We search 11 crystals that contain niobium for a Sommerfeld coefficient of 0.6 mJ/(K²·mol of atoms), within 0.1 mJ/(K²·mol of atoms). Each candidate needs its own calculation. These use PBEsol+DMFT in w2dynamics. Before these calculations, all structures were relaxed with r2SCAN+D3(BJ). The calculations assume a paramagnet at 600 K.

We start from known values. The table shows the quasiparticle mass enhancement of each candidate, taken from earlier calculations.

| candidate | structure | mass enhancement |
|---|---|---|
| NbO2 | Cm | 1.177 |
| NbSnS4 | P2/m | 1.142 |
| NbW2MoS8 | Pmm2 | 1.089 |
| TaNbS4 | P-3m1 | 1.090 |
| TaNbS4 | P-6m2 | 1.096 |
| NbPt2Te3Se3 | P3m1 | 1.193 |
| HfNb2Te6 | P-31m | 1.155 |
| NbTe2 | Pa-3 | 2.372 |
| NbSe2 | P6_3/mmc | 1.197 |
| TaNbS4 | C2/m | 1.092 |
| NbO2 | R3m | 1.289 |

Earlier results for crystals that contain niobium show a trend. Those with a larger quasiparticle mass enhancement mostly have a larger Sommerfeld coefficient. We use this to choose the next candidate.

We begin with TaNbS4 (P-6m2), which gives 2.2 mJ/(K²·mol of atoms). Too high. We move to a smaller quasiparticle mass enhancement and choose NbW2MoS8 (1.089). The result is 0.6 mJ/(K²·mol of atoms). With 0.6 mJ/(K²·mol of atoms), NbW2MoS8 hits the target. The search ends after two runs.